**Searching aluminium-doped crystals that contain silicon for a given maximum gap near the Fermi level**

Here the aim is to find, among 13 aluminium-doped crystals that contain silicon, one with a maximum gap near the Fermi level of 0.436 eV, within 0.100 eV. The calculations use PBEsol in VASP and cover one candidate at a time.

The following table collects known values. It lists the distance to the site's neighbours of each candidate, as found in earlier calculations.

| candidate | crystal structure | defect | mean distance to neighbours (Å) |
|---|---|---|---|
| SrGaSiH | P3m1 | Al-doped, cell of 36 atoms | 1.7534 |
| Si3Ge | Pm | Al-doped, cell of 24 atoms | 2.4279 |
| SiGe2SnO8 | C2 | Al-doped, cell of 24 atoms | 1.7514 |
| Si4SnC5 | R3m | Al-doped, cell of 40 atoms | 1.9867 |
| Hf2SiSnO8 | I-4m2 | Al-doped, cell of 48 atoms | 1.7504 |
| HfSi2SnO8 | I-4m2 | Al-doped, cell of 36 atoms | 1.7448 |
| ZrHfSi2O8 | I-4m2 | Al-doped, cell of 36 atoms | 1.7316 |
| Ni2SiO4 | spinel | Al-doped, cell of 28 atoms | 1.7997 |
| SiC | R3m | Al-doped, cell of 40 atoms | 1.9770 |
| Si4GeC5 | P3m1 | Al-doped, cell of 40 atoms | 1.9721 |
| MgZnSiO4 | I2_12_12_1 | Al-doped, cell of 28 atoms | 1.7936 |
| SiGe | zinc blende | Al-doped, cell of 32 atoms | 2.4471 |
| Si | diamond | Al-doped, cell of 32 atoms | 2.4251 |

The choice is guided by earlier results. For aluminium-doped crystals that contain silicon, those with a larger distance to the site's neighbours mostly show a smaller maximum gap near the Fermi level.

First, Al-doped Si3Ge is calculated. The result is 0.230 eV. This falls short of the target. The next crystal, Al-doped Si, has a smaller distance to the site's neighbours of 2.4251 Å. Its result is 0.385 eV. This crystal fits. Two runs were made in all.